At which share of As replaced by Sb does the volume per atom of AlAs (zinc blende) reach 29.2 Å³, within 0.3 Å³? We answer this with PET-OMAD-S calculations in UPET. Calculations are available only at 0, 25, 50, 75 and 100 %.

The run at 0 % returns 22.9 Å³. An end setting was tried first, and its result fell below the target. Settings on one side are left, so 50 % is run next, yielding 25.9 Å³. Continuing beyond the last setting to 75 % gives 27.5 Å³. Moving further in the same direction, to 100 %, yields 29.2 Å³. This is within tolerance, and the search ends.